**Selection of a crystal with a target transverse speed of sound from crystals of space group F-43m**

Calculations with PET-OMat-S in UPET 0.3.1 were performed for one candidate at a time, in order to identify among 11 crystals of space group F-43m one whose transverse speed of sound is 1.861 km/s, within 0.050 km/s. The following table gives the mean nearest-neighbour distance of the candidates, taken from earlier calculations.

| candidate | mean nearest-neighbour distance (Å) |
|---|---|
| TiIrWMo | 2.717 |
| LiInCo4Se8 | 2.430 |
| MgHfTlAg | 3.007 |
| VAl4HgSe8 | 2.561 |
| MgZrTlAg | 3.019 |
| Fe2CoSn | 2.586 |
| GaCo4AuS8 | 2.275 |
| Li2InNi | 2.680 |
| TiCu4W | 2.551 |
| MgTiTlAg | 2.945 |
| LuZnInNi | 2.839 |

For crystals of space group F-43m, earlier results indicate that the transverse speed of sound is mostly lower where the mean nearest-neighbour distance is larger. This was taken into account when the candidates were chosen.

1. The first candidate is MgHfTlAg, whose transverse speed of sound was calculated as 1.433 km/s.
2. This result is too low, so a candidate with a smaller mean nearest-neighbour distance was taken next: LuZnInNi, with a mean nearest-neighbour distance of 2.839 Å. It gave 1.851 km/s.

This crystal is thus the one that was looked for, and no further candidates were calculated.